To find a crystal among 12 crystals of two elements with a minimum direct gap of 7.197 eV (within 0.300 eV), I calculated candidates one at a time using WC+SOC in Elk 10.4.9. For the structures themselves, a prior relaxation with PBEsol was used.

Below is the mean atomic mass of each candidate, which is known in advance.

| candidate | structure | mean atomic mass (u) |
|---|---|---|
| KBr | CsCl type | 59.5 |
| KBr | P6_3/mmc | 59.5 |
| KBr | zinc blende | 59.5 |
| ZnTe | zinc blende | 96.5 |
| MgTe | zinc blende | 76.0 |
| MgF2 | fluorite | 20.8 |
| BaF2 | fluorite | 58.4 |
| CdTe | zinc blende | 120.0 |
| CaSe | rock salt | 59.5 |
| KBr | rock salt | 59.5 |
| GaAs | wurtzite | 72.3 |
| BeTe | zinc blende | 68.3 |

The choice is guided by a trend seen in earlier results for crystals of two elements: a higher mean atomic mass mostly goes with a smaller minimum direct gap.

1. The first candidate is BeTe, and its minimum direct gap comes out as 3.300 eV.
2. With the last result too low, MgF2 follows (mean atomic mass 20.8 u, which is lower), and it gives 6.941 eV.

Close enough: this is the crystal that was wanted.